Picking out one of the crystals that contain selenium with a given minimum direct gap

Here there are 12 crystals that contain selenium, and the goal is the one whose minimum direct gap comes to 1.25 eV, within 0.10 eV. Each candidate is calculated separately with HSE06, using VASP. The starting point is a set of structures relaxed with r2SCAN, a different method from the one behind these results. For every candidate the mean atomic mass is already known, and here it is:

```
candidate   structure  mean atomic mass (u)
NbCu3Se2S2       Cmm2                  63.2
K5CuSe3         P-62m                  55.1
Rb2CdSeSO6       R-3m                  44.6
BiSbSe4          Cmcm                 107.8
MgSe         wurtzite                  51.6
Pb3Te2Se       I4/mmm                 159.3
SiSe2           I-42d                  62.0
Pb2SeS         P4/nmm                 131.4
In3AgP2Se2      P-4m2                  84.0
Mg2SeS           R-3m                  39.9
AgSbSe           Pnma                 102.9
Pb8Se5S3         C2/m                 134.3
```

So, going by earlier results for crystals that contain selenium, a higher mean atomic mass mostly means a smaller minimum direct gap, and that is how the candidate is chosen.

Beginning with MgSe, we get a minimum direct gap of 3.64 eV. The value lies above the target. A crystal with a higher mean atomic mass should help, so AgSbSe (102.9 u) is next, giving 0.62 eV. Drawing a straight line through the last two points, the target should sit near a mean atomic mass of 92.2 u. The closest remaining candidate is In3AgP2Se2, at 84.0 u, which gives 0.93 eV. Following a straight line through the last two results lands at a mean atomic mass near 64.5 u. NbCu3Se2S2, at 63.2 u, is the nearest remaining match, and it gives 2.88 eV. We were aiming for 1.25 eV, and combining everything computed so far with the rule we searched by, the wanted crystal should have a mean atomic mass between 63.2 u and 84.0 u. The trouble is that no untried candidate lies in that range. Across four runs, the closest value was 0.93 eV, for In3AgP2Se2.